Calculations with PBE in GPAW determine the pressure at which the minimum direct gap of ZrWO5 (I4mm) comes to 1.477 eV, within 0.006 eV. Geometries come from a prior relaxation with PBEsol. The accessible settings are limited to 0, 1.5, 3, 4.5 and 6 GPa.

A first run at 0 GPa yields 1.424 eV. The first run sat at one end of the settings and fell short of the target. Only one side is left to search, so 1.5 GPa comes next, with 1.450 eV. A straight line through the last two runs reaches the target at about 3.1 GPa. The nearest available setting, 3 GPa, gives 1.478 eV. The result is within the tolerance, so the search stops here, after three runs.